Solution: a crystal among crystals that contain titanium with a set degree of spin polarisation near the Fermi level

Among 11 crystals that contain titanium, we look for one with a degree of spin polarisation near the Fermi level within 4 % of 81 %. Calculations with r2SCAN+rVV10 in VASP 6.6.1 are run for one candidate at a time. These calculations use structures that had already been relaxed with r2SCAN. For all candidates, the mean atomic mass is known in advance:

```
candidate	structure	mean atomic mass (u)
TiTaO4	Cmmm	48.8
LaSc2TiO6	R3	37.3
HfTiTaO6	Imm2	55.9
Ti2Nb2Cu5Ag	P4mm	70.7
Sr2TiRuO6	I4/m	42.0
HfTiCrN3	Imm2	53.4
Ti2Ta2Cu5Ag	P4mm	88.3
Y3TiO6	P-62m	41.1
Sr2TiCrO6	Fm-3m	37.1
Ti2Cu5AgW2	P4mm	88.9
Ti2Cu5AgMo2	P4mm	71.3
```

Among crystals that contain titanium, a higher mean atomic mass mostly goes with a lower degree of spin polarisation near the Fermi level, according to earlier results. We use this to choose the next candidate. First, Ti2Cu5AgW2 is calculated. The result is 9 %. The value falls short of the target, which points to a crystal with a lower mean atomic mass. HfTiCrN3 has 53.4 u, and its calculation gives 25 %. The result is below the target. We therefore turn to a crystal with a lower mean atomic mass, namely Sr2TiCrO6 (37.1 u), and obtain 100 %. From a straight line through the two latest results, we expect the target near a mean atomic mass of 41.2 u. The nearest remaining candidate is Y3TiO6, with 41.1 u, which gives 81 %. No further crystals need to be checked, since this one is within the tolerance of the target.